Out of 15 crystals that contain arsenic, we want the one with a refractive index of 2.3, within 0.1. Candidates are calculated in turn with r2SCAN, using the unnamed plane-wave code.

For each candidate, the band gap is already known from earlier calculations, as listed here.

```
candidate             band gap (eV)
SrAs2O6 (P-31m)                4.40
Cs2Ca2SbAs (P4mm)              2.06
MgGeAsP (I2_12_12_1)           1.59
MgSiAs2 (I-42d)                1.53
CdSiAsP (I2_12_12_1)           1.50
Mg2Ge2AsP3 (C2)                1.66
Ba3As2O8 (R-3m)                5.17
Cs2Ca2AsP (P4mm)               1.95
Ga4AsP3 (Amm2)                 1.67
Ac2AsH2Br (P-3m1)              1.86
Al4AsP3 (Amm2)                 1.68
Ac4AsPH4Br2 (C2/m)             1.90
Al2InAsP2 (Imm2)               1.69
Al4GaAsP4 (R3m)                1.74
Al5AsP4 (I-4)                  1.89
```

In earlier results for crystals that contain arsenic, the refractive index was mostly lower where the band gap was larger. This tells us which candidate to try next.

The first candidate is Mg2Ge2AsP3, and its refractive index comes out as 3.0. That is too high, so the next pick has a larger band gap: Cs2Ca2SbAs, at 2.06 eV. It gives 2.3. This is the crystal we were after, found after two runs.